Which of 15 crystals that contain sulfur has a density of 2.07 g/cm³, within 0.10 g/cm³? The density is calculated with r2SCAN in VASP, one candidate at a time. Before the search begins, the mean atomic mass is already available for every candidate, as shown below.

```
candidate           mean atomic mass (u)
Zn2HgSeS2 (P3m1)                      79
Al2CS (P-4m2)                         25
BePbS2 (P3m1)                         70
CdSn3S4 (R-3m)                        75
ZnCuS2 (P-4m2)                        48
Zn3Cd2HgS6 (P3m1)                     68
Zn3Te2S (Cmc2_1)                      81
SnS2 (I-42d)                          61
MgZn3Bi2S (P4/mmm)                    96
In2TeS (Ima2)                         97
LuPb2AsS6 (P4/mmm)                    86
Rb2LiVS4 (Fddd)                       45
HfSF2 (P4/mmm)                        62
Zn2TeS (Cm)                           73
Na4Mg2SeS3 (P1)                       32
```

Within crystals that contain sulfur, the density has mostly been higher where the mean atomic mass is higher, according to earlier results. This rule, limited to crystals that contain sulfur, steers the choice of candidates.

We begin with Rb2LiVS4. Its density comes out as 2.63 g/cm³. Since the result lies above the target, we turn to a crystal with a lower mean atomic mass. This is Na4Mg2SeS3, at 32 u, and it gives 2.07 g/cm³. This is close enough to 2.07 g/cm³, so this crystal is the answer to the search.